Screening of crystals that contain gallium by effective electron mass

From a set of 11 crystals that contain gallium, a crystal with an effective electron mass of 0.33 mₑ, allowing a deviation of 0.01 mₑ, is to be found. Each candidate is calculated individually in VASP at the r2SCAN+D3(BJ) level. Relaxed structures from PBE+D3(BJ) served as input for the calculations reported here. The minimum direct gap of each candidate, known from earlier calculations, is listed below.

| candidate | structure | minimum direct gap (eV) |
|---|---|---|
| GaInS2 | P3m1 | 1.4 |
| GaInS2 | P-6m2 | 1.5 |
| AlGa5N6 | P-6m2 | 2.0 |
| Ga3InSeS3 | P3m1 | 1.6 |
| Ga4TeSe3 | P3m1 | 0.9 |
| Ga3InSe3S | P3m1 | 1.2 |
| Al3Ga5Se6S2 | P3m1 | 1.5 |
| GaInSeS | P6_3mc | 1.0 |
| Al2GaBN4 | Pmm2 | 2.9 |
| GaIn3Se3S | P3m1 | 0.9 |
| GaBAsN | P-6m2 | 0.9 |

Earlier results for crystals that contain gallium show that those with a larger minimum direct gap mostly have a larger effective electron mass. This is used to guide the choice of candidates. The search starts with Ga3InSe3S, which gives 0.14 mₑ. The last result falls short of the target. A candidate with a larger minimum direct gap is therefore calculated: AlGa5N6 (2.0 eV), which yields 0.18 mₑ. This result is below the target, so a crystal with a larger minimum direct gap is taken next: Al2GaBN4, whose minimum direct gap is 2.9 eV. It gives 0.33 mₑ. The search is complete after three runs: Al2GaBN4 gives 0.33 mₑ, which meets the target of 0.33 mₑ.